Using SevenNet with SevenNet-l3i5, we searched for the share of F replaced by Cl that brought the density of AlF3 (ReO3 type) to 2.933 g/cm³, within a tolerance of 0.040 g/cm³. Only the settings 0, 16.7, 50, 83.3 and 100 % were available for the calculations.

We started at 50 % and obtained 2.564 g/cm³. The first value was too low. To find the direction of change, a run at 0 % was added, yielding 2.906 g/cm³. This met the target of 2.933 g/cm³ within the tolerance, completing the search after two runs.